Calculations with SevenNet-l3i5 in SevenNet were performed for one candidate at a time, in order to identify among 13 crystals that contain zinc one whose formation energy is −0.598 eV/atom, within 0.100 eV/atom.

The mean nearest-neighbour distance of each candidate, as known from earlier calculations, is listed in the following table.

| candidate | structure | mean nearest-neighbour distance (Å) |
|---|---|---|
| Sc2ZnGeN4 | P-6m2 | 2.0302 |
| Zn7HgS8 | Pm | 2.3716 |
| K2ZnF4 | I4/mmm | 2.2266 |
| LaScZnO4 | I4mm | 1.9881 |
| Ba3Mg2ZnB3O9F3 | R3 | 1.7681 |
| Mg2ZnO3 | P-6m2 | 2.0288 |
| ZnGeAs2 | Ama2 | 2.4601 |
| Zn4HgTeSe4 | Imm2 | 2.5379 |
| MgZn2 | cubic Laves | 2.7653 |
| Mg2ZnCdO4 | Pm | 2.0157 |
| ZnPbS2 | R-3m | 2.7016 |
| Mn3Zn2Au | P-3m1 | 2.6036 |
| Li2ZnCl4 | spinel | 2.3904 |

In the search, use was made of the tendency, seen in earlier results for crystals that contain zinc, of a larger mean nearest-neighbour distance to go mostly with a higher formation energy.

First, ZnPbS2 was calculated, yielding a formation energy of −0.468 eV/atom.

A crystal with a smaller mean nearest-neighbour distance was needed after this high value, and Zn4HgTeSe4, at 2.5379 Å, was calculated, giving −0.553 eV/atom.

This crystal was therefore identified as the one sought, after two runs.